# A crystal with the wanted mean nearest-neighbour distance among crystals of space group R3m that contain arsenic

The aim is to find, among 13 crystals of space group R3m that contain arsenic, one with a mean nearest-neighbour distance of 2.88 Å, within 0.03 Å. We calculate the mean nearest-neighbour distance for one candidate at a time with MACE-MPA-0 in MACE. Here is the mean atomic mass of every candidate, known beforehand:

| candidate | mean atomic mass (u) |
|---|---|
| Al3Ga2Sb4As | 78 |
| Ga5As2P2N | 57 |
| K4ZnAsP | 47 |
| AlIn4As2P3 | 73 |
| Mg2AsI | 63 |
| BiSb6As | 127 |
| Al5As2P2N | 36 |
| AlGaAsP | 51 |
| In4As3N | 87 |
| Ga5As3P2 | 64 |
| B5As2P2N | 28 |
| Al2Ga2AsN3 | 39 |
| AlBSbAs | 59 |

For crystals of space group R3m that contain arsenic, earlier results point to a rule: a higher mean atomic mass usually means a larger mean nearest-neighbour distance. That guides the choice of candidates. The first candidate is Ga5As3P2, with a mean nearest-neighbour distance of 2.43 Å. That is too low, so next comes a crystal with a higher mean atomic mass: In4As3N, at 87 u. It gives 2.48 Å. Too low. We move to a higher mean atomic mass and try BiSb6As (127 u), which gives 2.87 Å. BiSb6As comes out at 2.87 Å, close enough to 2.88 Å. In all, the search needed three runs.